# Target longitudinal speed of sound within a set of crystals of three elements

Using PBEsol in VASP, we calculate the longitudinal speed of sound of 9 crystals of three elements one by one until one reaches 4.70 km/s within 0.10 km/s. For each candidate, the volume per atom from earlier calculations is listed below.

| candidate | volume per atom (Å³) |
|---|---|
| SnPb3Te4 (Pm-3m) | 32.827 |
| AlGa3O6 (R3) | 9.430 |
| YScCu2 (Heusler) | 18.360 |
| LaNi2P2 (I4/mmm) | 14.909 |
| CaMg2Bi2 (P-3m1) | 29.453 |
| Zr3InN4 (Pm-3m) | 12.149 |
| NaLi3Te2 (Pn-3m) | 25.139 |
| Al3CoCu (P3m1) | 13.838 |
| AsNO (I2_12_12_1) | 15.075 |

The choice is guided by earlier results for crystals of three elements: there, a larger volume per atom mostly means a lower longitudinal speed of sound. Starting with Al3CoCu, we obtain a longitudinal speed of sound of 7.19 km/s. This is too high, so next is a crystal with a larger volume per atom: NaLi3Te2, with 25.139 Å³. It gives 3.62 km/s. The value falls short, so we choose a smaller volume per atom. YScCu2, with 18.360 Å³, gives 4.69 km/s. The target of 4.70 km/s is met, and the search ends with this crystal.